Among 10 crystals of three elements, the one sought has a band gap of 0.6 eV, allowing 0.1 eV. Its band gap is obtained candidate by candidate with r2SCAN+D3(BJ) in GPAW. Structural relaxation preceded these calculations and was done with PBEsol. Known values of mean atomic mass for all candidates are listed below.

| candidate | structure | mean atomic mass (u) |
|---|---|---|
| CuAg2Br3 | P-3m1 | 86.5 |
| Ga3As2P | Pmm2 | 65.0 |
| Ga2SeS | Pmn2_1 | 62.6 |
| MgSiN2 | R-3m | 20.1 |
| GaCu6Pb | Pmm2 | 82.3 |
| CdZnS2 | P3m1 | 60.5 |
| Na2GeO3 | Cmc2_1 | 27.8 |
| Al2AsP | Pmc2_1 | 40.0 |
| In3Au2Sb | R3m | 143.4 |
| MgCdSe2 | P3m1 | 73.7 |

For crystals of three elements, earlier results show that the band gap is mostly smaller where the mean atomic mass is higher. This rule guides which candidate comes next.

CdZnS2 comes first. Its band gap is 1.8 eV.

Since the result exceeds the target, CuAg2Br3 follows, its mean atomic mass being higher at 86.5 u. The result is 0.7 eV.

This is the crystal the search was looking for, found after two runs.